At which strain along [001] under uniaxial stress does the density of ZnSe (zinc blende) reach 5.370 g/cm³, within 0.004 g/cm³? This is determined by calculations with PBEsol in VASP. Calculations can be carried out at -3, -1.5, 0, +1.5 and +3 % and at no other settings.

The first run is made at +3 %. Result: 5.308 g/cm³.

The value so far is too low. Since stretching a crystal usually lowers its density, the next setting was taken on the side this indicates: +1.5 %, which gave 5.330 g/cm³.

The linear estimate is about -1.2 %. Nearest setting: -1.5 %. Result: 5.370 g/cm³.

This falls within the tolerance, so no further settings were tried.